## Target minimum optical phonon frequency among crystals with the Heusler structure

The aim is to find which of 14 crystals with the Heusler structure has a minimum optical phonon frequency of 116.8 cm⁻¹, within 6.0 cm⁻¹. The minimum optical phonon frequency is calculated with HSE06 in the unnamed plane-wave code, one candidate at a time. Each candidate's mean nearest-neighbour distance, as obtained in earlier calculations, is given in the table.

```
candidate,mean nearest-neighbour distance (Å)
TaW2Mo,2.759
Al2PtIr,2.623
Ta2IrW,2.767
V2FeW,2.559
Al2CoNi,2.491
CrCo2Ge,2.463
Al2CuIr,2.590
Al2NiCu,2.525
LiCo2Ge,2.388
Al2NiAg,2.625
MnCo2Ge,2.477
AlFeCo2,2.461
MgScCu2,2.777
MnAlCu2,2.604
```

Earlier results for crystals with the Heusler structure show that those with a larger mean nearest-neighbour distance mostly have a lower minimum optical phonon frequency, which guides the choice. The search begins with Al2PtIr, at 99.5 cm⁻¹. The result is too low. Next is Al2CuIr, whose mean nearest-neighbour distance is smaller (2.590 Å), giving 118.3 cm⁻¹. The result meets the target of 116.8 cm⁻¹ within tolerance, and the search ends with this crystal after two runs.